Target density for MgTe (wurtzite) through adjustment of the biaxial strain in the (0001) plane

Using MACE-MPA-0+D3(BJ) in MACE, we look for the biaxial strain in the (0001) plane at which the density of MgTe (wurtzite) equals 3.88 g/cm³ to within 0.01 g/cm³. For this question the available settings are -1.5, -0.75, 0, +0.75 and +1.5 %. Intermediate values cannot be run.

At -0.75 %, the first calculation gives 3.85 g/cm³. The result so far is too low, and stretching a crystal usually lowers its density. On that basis the search continues with -1.5 %, which returns 3.88 g/cm³. The result lies within the tolerance, which completes the search after two runs.